The question is which of 12 crystals that contain sulfur has a band gap of 0.744 eV, within 0.060 eV. The band gap was calculated for one candidate at a time, with r2SCAN in GPAW. Earlier calculations provide the formation energy for every candidate, as shown in the following table.

| candidate | structure | formation energy (eV/atom) |
|---|---|---|
| In2CdS4 | Ama2 | -0.7756 |
| GaCuS2 | Amm2 | -0.6272 |
| Pb2Sb2Te3S2 | Cm | -0.2843 |
| BaPdS2 | Imma | -1.2302 |
| ZrPtSn2S8 | C2/m | -0.7816 |
| TaS4 | P4/mcc | -0.6576 |
| CsYHgS3 | Cmcm | -1.5515 |
| Pb8Se5S3 | P2/m | -0.6712 |
| CuWS4 | P-1 | -0.3778 |
| ZnHg3TeSe2S | Amm2 | -0.3368 |
| CdCu2SiS4 | Ama2 | -0.4920 |
| GaTlS2 | I222 | -0.4417 |

Among crystals that contain sulfur, a higher formation energy has generally gone together with a smaller band gap in earlier results. The selection here is guided accordingly. The first candidate is ZnHg3TeSe2S, with a calculated band gap of 0.000 eV. The value is too low. Moving to a lower formation energy, the next candidate was Pb8Se5S3, with -0.6712 eV/atom, and it gave 0.593 eV. Draw a straight line through the last two points. It reaches the target at a formation energy of roughly -0.7564 eV/atom. In2CdS4, at -0.7756 eV/atom, is the closest match left. It gives 1.456 eV. After three runs, the search has not found a suitable crystal. The results and the guiding rule place the wanted formation energy between -0.7756 eV/atom and -0.6712 eV/atom, yet no candidate left to try lies in that interval. The nearest value came from Pb8Se5S3, with 0.593 eV.